### Search for the biaxial strain in the (001) plane that gives Ge2SnTe2Se (Imm2) the wanted minimum direct gap

For Ge2SnTe2Se (Imm2), the biaxial strain in the (001) plane was sought at which the calculated minimum direct gap equals 0.272 eV within 0.004 eV. All runs used mBJ in VASP 6.6.1. Structural relaxation had been carried out separately with PBE, prior to the calculations reported here. Only the settings 0, +1.2, +2.4 and +3.6 % were accessible in the calculations.

Starting at 0 %, the calculation yields 0.229 eV. At the outermost setting the value already fell short of the target, which leaves settings on one side only. Of these, +1.2 % is run next, with a result of 0.274 eV. This lies within the tolerance, so the search ends here. Exactly 0.272 eV would correspond to about +1.15 %, as interpolation between the runs shows.